**Dependence of the density of BiSbO4 (P2_1/c) on biaxial strain in the (001) plane**

This section determines, by PBEsol calculations in VASP, the biaxial strain in the (001) plane for which the density of BiSbO4 (P2_1/c) is 7.400 g/cm³, within 0.010 g/cm³. Results may be obtained at -4.5, -3, -1.5 and 0 %, but not at intermediate or other settings.

Starting at -3 %, the calculation gives 7.570 g/cm³. At this stage the result was too high. It is known that stretching a crystal usually lowers its density. Accordingly, the search moved to 0 %, where the calculated value was 7.400 g/cm³. This satisfies the tolerance. In total the search comprised two runs.